Target: a pressure of −1.1 GPa for BeS (zinc blende), within 0.2 GPa, to be reached by adjusting the biaxial strain in the plane normal to [111]. Runs use PBEsol in the unnamed code. Possible settings: -2.5, -2.08, -1.67, -1.25, -0.83, -0.42, +0.42, +0.83, +1.25, +1.67, +2.08 and +2.5 % only.

Run one is at −2.5 % and gives 4.3 GPa. Stretching a crystal lowers the pressure in it. With the current value too high, that points to −1.25 %, which gives 2.0 GPa.

The last two runs give a linear estimate of about +0.43 %. Nearest available: +0.42 %, with −0.6 GPa. A straight line through the last two runs reaches the target at about +0.74 %. The nearest available setting is +0.83 %, which gives −1.2 GPa. The search ends with this run, as the result lies within the tolerance.